Finding the pressure that gives ZnS (R3m) a target lattice parameter a

Here we search for the pressure that brings the lattice parameter a of ZnS (R3m) to 3.7028 Å within 0.0060 Å, using PBEsol in Quantum ESPRESSO. We can only run the calculation at the following settings: 0, 3, 6 and 9 GPa.

The first run, at 0 GPa, gives 3.7835 Å. The current value is too high, and since pressure usually shortens the lattice parameters, we choose 6 GPa for the next run. It yields 3.6996 Å. Since this lies within the tolerance, we stop here. Interpolated between the runs, exactly 3.7028 Å corresponds to about 5.77 GPa.